The aim is to find, among 8 crystals of two elements, one with a Drude plasma energy of 2.189 eV (tolerance 0.300 eV). Candidates are calculated one by one using LDA in VASP. Values of Fermi velocity from earlier calculations are listed for every candidate below.

| candidate | mean Fermi velocity (×10⁵ m/s) |
|---|---|
| Mg2Cd (antifluorite) | 9.48 |
| ZrC (rock salt) | 5.61 |
| LuH2 (fluorite) | 7.10 |
| ZrB (rock salt) | 6.50 |
| RhIr (R-3m) | 6.27 |
| NbAs (WC type) | 3.37 |
| ScS (rock salt) | 7.65 |
| TaC2 (P6/mmm) | 7.96 |

Among crystals of two elements, a higher Fermi velocity has mostly gone with a higher Drude plasma energy in earlier results. The search used this as a guide. First candidate: Mg2Cd, 7.279 eV. Too high. Moving to a lower Fermi velocity, the search takes RhIr, at 6.27 ×10⁵ m/s, which returns 9.986 eV. Contrary to the rule of thumb, RhIr ended up further from the target. Evidently Fermi velocity is not all that counts. The search goes on. To bring the value down, a candidate with a lower Fermi velocity is needed. NbAs, whose Fermi velocity is 3.37 ×10⁵ m/s, gives 2.056 eV. The result for NbAs, 2.056 eV, satisfies the target, and the search ends after three runs.